## Matching a target electron affinity within films that contain cadmium

Which of 11 films that contain cadmium has an electron affinity of 4.190 eV, within 0.040 eV? Electron affinity is calculated one candidate at a time with PBEsol in Quantum ESPRESSO. Each candidate already has a calculated band gap, listed below.

```
candidate	crystal structure	film	band gap (eV)
Cd2HgTe2Se(11-20)	P3m1	6.7 Å	1.149
ZnCd2Te3(110)	Cmc2_1	4.4 Å	2.429
MgZn2Cd2Te5(010)	Imm2	8.9 Å	1.659
CdZnS2(11-20)	R3m	9.8 Å	1.905
Zn2Cd2Te3Se(11-20)	–	9 Å, Se at the surface	1.438
Cd2HgSeS2(11-20)	P3m1	4.2 Å	1.695
CdHgTeS(11-20)	P3m1	8.7 Å	1.025
Zn4CdS5(11-20)	R3m	7.7 Å	2.332
ZnCd3Se2S2(11-20)	R3m	6.2 Å	1.705
MnCdTe2(11-20)	P-3m1	4.1 Å	0.478
Na2CdSnS4(001)	I-42m	9.9 Å	0.424
```

Among films that contain cadmium, a larger band gap has mostly gone with a smaller electron affinity in earlier results. The choice follows this. ZnCd2Te3(110) first: 3.241 eV. The value lies below the target, and a candidate with a smaller band gap is taken: Zn2Cd2Te3Se(11-20) (1.438 eV), which gives 3.948 eV. Linear estimate from the last two results: band gap about 1.099 eV. Closest remaining is Cd2HgTe2Se(11-20), at 1.149 eV, giving 4.069 eV. By a straight line through the last two points, the target lies near 0.860 eV in band gap. CdHgTeS(11-20) (1.025 eV) is nearest and gives 4.455 eV. The search stops here. Judging by the results so far and the rule that guided the search, the wanted crystal has a band gap between 1.025 eV and 1.149 eV. None of the candidates not yet tried is in that range. The closest so far is Cd2HgTe2Se(11-20), with 4.069 eV.